### Search over biaxial strain in the (0001) plane for the band gap of Cd4TeSe2S (P3m1)

Target: band gap of 0.521 eV for Cd4TeSe2S (P3m1), within 0.006 eV. Setting to vary: biaxial strain in the (0001) plane. Calculations with r2SCAN in VASP. Settings are limited to -1, -0.5, 0, +0.5 and +1 %. Other values cannot be run.

At 0 % the value is 0.491 eV.

Too low. Probe at +0.5 % to find the direction. It gives 0.519 eV. Close enough to 0.521 eV. Search done after two runs.